### Finding a match for a specified formation energy among crystals of space group P4mm that contain arsenic

The goal was to identify which of 11 crystals of space group P4mm that contain arsenic has a formation energy of −0.5641 eV/atom to within 0.0400 eV/atom. For this purpose, the formation energy was calculated with PBE in GPAW 26.7.0, one candidate after another. The following table gives, for each candidate, the volume per atom known from earlier calculations.

```
candidate   volume per atom (Å³)
Cu2GeAsP                   18.07
Cu4SbAs                    15.68
CsY2AsC                    35.07
Na2Re2AsP                  18.88
BaMg2AsP                   29.39
Ca2Hg2SbAs                 32.32
LiZnFe2As2                 14.45
Zn4SbAs                    19.74
SrPd2AsP                   19.61
BaCd2AsP                   30.50
K2Ca2SbAs                  36.72
```

Earlier results for crystals of space group P4mm that contain arsenic link a larger volume per atom to a lower formation energy in most cases, and this tendency served as a guide in choosing among them. The first candidate, Cu4SbAs, gives a formation energy of 0.0293 eV/atom. The value exceeds the target, and we therefore selected BaCd2AsP, whose volume per atom of 30.50 Å³ is larger. Its calculation gives −0.5184 eV/atom. Going by a linear estimate through the last two results, the target lies at a volume per atom near 31.74 Å³. Among the remaining crystals, Ca2Hg2SbAs is closest with 32.32 Å³, and it gives −0.5495 eV/atom. This crystal is therefore the one sought, and the search ended after three runs.